Take Hf4WSi5 (R-3m). Which pressure gives it a mean nearest-neighbour distance of 2.5524 Å, to within 0.0030 Å? We'll find out by running PBEsol in VASP. Runs are possible at 0, 3, 6, 9 and 12 GPa. That's the full list.

We start at 0 GPa. That gives 2.6015 Å.

Our value is too high. Because pressure usually brings the atoms closer together, the next step is 6 GPa. It gives 2.5679 Å.

A linear estimate from the last two runs says about 8.8 GPa. Closest available is 9 GPa. It gives 2.5530 Å.

Close enough to 2.5524 Å. We can stop.